### A search of crystals that contain germanium for a given effective hole mass

The question in this section is which of 11 crystals that contain germanium has an effective hole mass of 2.45 mₑ, to within 0.10 mₑ. The effective hole mass was calculated one candidate at a time with LAK in VASP 6.6.1. Prior to the calculations reported here, each structure was relaxed with PBEsol.

The minimum direct gap of each candidate is already known from earlier calculations and is listed in the table below.

```
candidate,structure,minimum direct gap (eV)
Si3GeO8,C2,5.4
Cs2Ge2I3Br3,Cm,0.5
Si7Ge,R3m,2.0
Ge4PbTe3Se2,Cm,0.5
Cd2GePbO6,R3,0.7
Ge2SiN4,Pm,3.8
HfGeO4,Cmmm,2.5
Si5Ge5PbC,Cm,0.3
SiGe,R-3m,1.2
SiGe2,P3m1,1.1
Rb2Ge2I3Br3,Cm,0.5
```

Earlier results for crystals that contain germanium show that those with a larger minimum direct gap mostly have a larger effective hole mass, and this was used to guide the choice of candidates.

First, Ge4PbTe3Se2 was calculated, and the result is 0.07 mₑ. The result falls short of the target, so Ge2SiN4 was chosen for its larger minimum direct gap (3.8 eV). It gives 1.55 mₑ. As this is too low, a crystal with a larger minimum direct gap was needed, and Si3GeO8, at 5.4 eV, gives 2.44 mₑ. This lies close enough to the target of 2.45 mₑ, so the search ended with this crystal after three runs.